The question is which of 13 films with (100) faces reaches a band gap of 3.9 eV, within 0.2 eV. Candidates are calculated one after another using r2SCAN in the unnamed plane-wave code.

Mean nearest-neighbour distance of each candidate, from earlier calculations:

| candidate | crystal structure | film | mean nearest-neighbour distance (Å) |
|---|---|---|---|
| CdHg2Se2S(100) | Cmc2_1 | 6.4 Å | 2.5682 |
| CO2(100) | P4_12_12 | 10.2 Å | 1.3148 |
| WMo(100) | C2/m | 13.3 Å | 2.6813 |
| TaNb4Ru5(100) | C2/m | 6.6 Å | 2.5860 |
| Ga3As2P(100) | Imm2 | 3.9 Å | 2.3308 |
| NbMo3Si2Ge2(100) | – | 10 Å, Nb at the surface | 2.5236 |
| ZnP2(100) | Pna2_1 | 9.2 Å | 2.2259 |
| Li2Zn5Ga5Cu3Ir5(100) | – | 10 Å, Li at the surface | 2.5736 |
| InAgSe2(100) | P4/nmm | 7.8 Å | 2.6243 |
| ZrO2(100) | P2_1/c | 10.1 Å | 2.0430 |
| LaBiTeO2(100) | I4mm | 6.1 Å | 2.4482 |
| NbAl3(100) | I4/mmm | 3.8 Å | 2.6425 |
| SrCu2Sb2(100) | P4/nmm | 9.0 Å | 2.7237 |

Guide for the choice: in earlier results for films with (100) faces, mean nearest-neighbour distance and band gap mostly move in opposite directions, a larger mean nearest-neighbour distance with a smaller band gap. The first candidate is TaNb4Ru5(100). Its band gap comes out as 0.0 eV. Since the value is too low, ZrO2(100) is tried next for its smaller mean nearest-neighbour distance of 2.0430 Å. It gives 4.0 eV. Close enough to 3.9 eV, so this crystal is the one looked for.